Finding a crystal with a chosen change in volume per atom among point defects in crystals that contain cadmium

I want to find, among 9 point defects in crystals that contain cadmium, one with a change in volume per atom of -0.93 %, within 0.09 %. I compute the candidates one after another with PET-OMat-S in UPET 0.3.1. The table below lists the distance to the site's neighbours of each candidate, taken from earlier calculations.

| candidate | crystal structure | defect | mean distance to neighbours (Å) |
|---|---|---|---|
| Cd4SeS3 | Pmm2 | Mn-doped, cell of 32 atoms | 2.4412 |
| MgZnCd2Te4 | I-4 | 12.5% Bi | 2.8276 |
| Ca2CdHgS4 | P3m1 | 25% P | 2.7159 |
| CdSiP2 | I-42d | Ga-doped, cell of 32 atoms | 2.3617 |
| Al2CdSe4 | I-4 | Bi-doped, cell of 35 atoms | 2.8728 |
| ZnCdTeSe | R3m | Ag-doped, cell of 28 atoms | 2.7400 |
| Cd4TeSe3 | P3m1 | P-doped, +2.4% biaxial strain in the (0001) plane, cell of 32 atoms | 2.5481 |
| Cd2TeSe | P-4m2 | V-doped, cell of 32 atoms | 2.6028 |
| CdSe | wurtzite | 4.17% Zn | 2.5198 |

In earlier results for point defects in crystals that contain cadmium, the ones with a larger distance to the site's neighbours have mostly shown a larger change in volume per atom. This guides which candidate I try next.

I start with Bi-doped Al2CdSe4. Its change in volume per atom comes out as 1.71 %. The last value is too high. I continue with Mn-doped Cd4SeS3, whose distance to the site's neighbours of 2.4412 Å is smaller, and get -1.15 %. I estimate with a straight line through the last two results that the target lies at a distance to the site's neighbours of about 2.4744 Å. The nearest remaining candidate, CdSe with 4.17% Zn (2.5198 Å), gives -0.94 %. With this crystal the target is met, and I end the search after three runs.